Which biaxial strain in the (0001) plane gives SiSn6O8 (P6_3mc) a minimum direct gap of 1.52 eV? We accept results within 0.02 eV. The calculations use SIESTA with PBE+D3. The crystal structures were relaxed beforehand with PBEsol. The choice is limited to -2.4, -1.6, -0.8 and 0 %. A run at a setting in between is not possible.

At 0 %, the first run gives 1.66 eV. The first run used the setting at one end of the range, and its result was too high. Only settings on one side remain. The next run uses -1.6 % and gives 1.41 eV.

We draw a straight line through the last two results. It meets the target near -0.90 %. We run at -0.8 %, the closest setting, and get 1.53 eV. That is within the tolerance, so the search stops here.